Search for the biaxial strain in the (001) plane that gives BaCdPF (P4/nmm) the wanted minimum direct gap

Calculations with LDA (VASP) were used to establish which biaxial strain in the (001) plane brings the minimum direct gap of BaCdPF (P4/nmm) to 0.63 eV, with a tolerance of 0.03 eV. At 0, +1.5, +3 and +4.5 %, and at no other setting, runs could be performed.

The search begins at 0 %, where the result is 0.97 eV.

The first run was made at one end of the available range, and its result was too high. Only settings on one side of it therefore remain, and the next run uses +1.5 %, which gives 0.84 eV.

Next, +4.5 % is chosen as the available setting nearest to +3.9 %, where a straight line through the last two results meets the target. It gives 0.57 eV.

With the target enclosed by the values at +1.5 % and +4.5 %, an intermediate setting, +3 %, is chosen, yielding 0.71 eV.

Between the adjacent settings +3 % and +4.5 % the results enclose 0.63 eV without either lying within the tolerance. A linear estimate between them gives about +3.9 %. The closest of the computed results is 0.57 eV, obtained for +4.5 %.